### The mean nearest-neighbour distance across crystals of space group P2_1 and the search for a desired value

There are 12 crystals of space group P2_1 to choose from, and the aim is a mean nearest-neighbour distance of 2.58 Å, within 0.02 Å. Each candidate's mean nearest-neighbour distance is computed separately at the MACE-MPA-0 level in MACE. For each candidate, the mean atomic mass is available beforehand, as shown below.

```
candidate	mean atomic mass (u)
Hf2TeSO2	91.4
Ru2SiC	60.6
SiO2	20.0
TiNbO4	34.1
FeMoSi2	52.0
SiGeS4	38.2
CoPdSiGe	66.5
NaBiP2Se6	76.8
CoPtSiGe	88.7
CoNiSiGe	54.6
Pd2TeSe3	96.2
ZrSiO4	30.6
```

Which candidate to try is decided with reference to crystals of space group P2_1, for which earlier work shows that a higher mean atomic mass is mostly accompanied by a larger mean nearest-neighbour distance.

First in line is FeMoSi2, with a calculated mean nearest-neighbour distance of 2.34 Å. This is too low, so a crystal with a higher mean atomic mass is taken next: NaBiP2Se6, whose mean atomic mass is 76.8 u. It gives 2.35 Å. As the result falls short of the target, the next candidate should have a higher mean atomic mass. Hf2TeSO2, with 91.4 u, yields 2.28 Å. With Hf2TeSO2, the value has moved in the wrong direction, so factors other than the mean atomic mass must play a part. The search goes on. Being too low, the result points towards a higher mean atomic mass. The choice falls on Pd2TeSe3 (96.2 u), which gives 2.57 Å. As the value lies within the tolerance of the target, this crystal is the one sought, found after four runs.